**The biaxial strain in the (001) plane at which Mg2Cd2Te3Se (C2) reaches a target mean nearest-neighbour distance**

For Mg2Cd2Te3Se (C2), we search for the biaxial strain in the (001) plane that brings the mean nearest-neighbour distance to 2.666 Å. A result within 0.001 Å counts as a match. The method is PBEsol, and the program is VASP 6.6.1. The runs are limited to -1.5, -1, -0.5 and 0 %.

The first run is at 0 %. It gives 2.678 Å. The value so far is too high. We know that stretching a crystal usually moves its atoms apart. So the next run used -0.5 %. It gave 2.674 Å. A linear estimate from the last two runs gives about -1.50 %. The closest setting we have is -1.5 %. The run there gives 2.666 Å. That is close enough to the target of 2.666 Å. The search stops here.